This search covers 13 crystals that contain antimony. The target is a minimum direct gap of 3.14 eV, within 0.10 eV, calculated with HSE06 in VASP for one candidate at a time. Structural relaxation had been carried out earlier with PBEsol, not with the method of these calculations.

Each candidate's mean atomic mass is known beforehand and given in the table.

```json
[
  {"candidate": "Li3SbO4", "structure": "I4/mmm", "mean atomic mass (u)": 26},
  {"candidate": "OsSbSe", "structure": "P2_1/c", "mean atomic mass (u)": 130},
  {"candidate": "Al3SbAsP", "structure": "P3m1", "mean atomic mass (u)": 51},
  {"candidate": "Cs2NaSbCl6", "structure": "Fm-3m", "mean atomic mass (u)": 62},
  {"candidate": "In3AgSb2Te2", "structure": "P-4m2", "mean atomic mass (u)": 119},
  {"candidate": "Na3SbTe4", "structure": "I-43m", "mean atomic mass (u)": 88},
  {"candidate": "Al4SbAs3", "structure": "P-43m", "mean atomic mass (u)": 57},
  {"candidate": "Al2GaInSb4", "structure": "R3m", "mean atomic mass (u)": 91},
  {"candidate": "CaLiSb", "structure": "P4/nmm", "mean atomic mass (u)": 56},
  {"candidate": "Li3SbTe3S", "structure": "R3m", "mean atomic mass (u)": 70},
  {"candidate": "Ga2In2SbAs3", "structure": "Pm", "mean atomic mass (u)": 89},
  {"candidate": "LiSbSeO", "structure": "R3m", "mean atomic mass (u)": 56},
  {"candidate": "AlGa3SbAs3", "structure": "P3m1", "mean atomic mass (u)": 73}
]
```

Previous calculations on crystals that contain antimony show a tendency for the minimum direct gap to be smaller when the mean atomic mass is higher, and this informs the selection.

For the first candidate, AlGa3SbAs3, the minimum direct gap is found to be 0.42 eV.

As the value is below the target, Li3SbO4 is tried next, having a lower mean atomic mass (26 u). It yields 3.91 eV.

The result exceeds the target, so the search turns to a higher mean atomic mass. With Al3SbAsP, whose mean atomic mass is 51 u, the value is 1.43 eV.

The search ends here without a match. On the results so far and the rule guiding the search, the sought crystal should have a mean atomic mass between 26 u and 51 u, but none of the untried candidates falls in that range. The nearest result was that of Li3SbO4, at 3.91 eV.